The question is at which share of Cd replaced by Zn the lattice parameter c of MgCdTe2 (R3m) reaches 7.8292 Å, within 0.0100 Å. Calculations with PBEsol in Quantum ESPRESSO answer it. Values can be obtained at 0, 33.3, 66.7 and 100 %, but not in between.

A first run is made at 66.7 %. The result is 7.7593 Å. This is below the target. A second run, at 0 %, is needed to find the direction. It gives 7.9078 Å. A linear estimate from the last two runs puts the target near 35 %. The closest available setting is 33.3 %, which gives 7.8229 Å. This is within the tolerance. The search ends here.